Which of 11 crystals of four elements has a density of 9.9 g/cm³, within 0.1 g/cm³? The density is calculated with r2SCAN in the unnamed plane-wave code for one candidate at a time. Already known for each candidate is the mean atomic mass, given in the following table.

```
candidate    structure  mean atomic mass (u)
GeSnTeSe           R3m                  99.5
AlIn2Cu3O6        C2/m                  45.3
ZnAlCuAs2         Pmmm                  61.2
MgTi2GeO6           R3                  28.9
Ba3In2Te3O3       Imm2                  97.5
Ga2In2Bi3As       Pmm2                 133.9
Al5CuWMo        P4/mmm                  59.8
LiTa2AgSe6          R3                  95.1
Zr2WMoO10           Cm                  44.4
LuScAl2O6        I-42m                  37.0
InAgAuSn          P3m1                 134.6
```

Among crystals of four elements, a higher mean atomic mass has mostly gone with a higher density in earlier results, and this guides the search.

The search starts with ZnAlCuAs2, which gives 5.2 g/cm³. The value falls short, so the choice falls on a higher mean atomic mass: InAgAuSn (134.6 u) yields 9.9 g/cm³. Since this is within the tolerance of the target value, this crystal is the one that was looked for, found after two runs.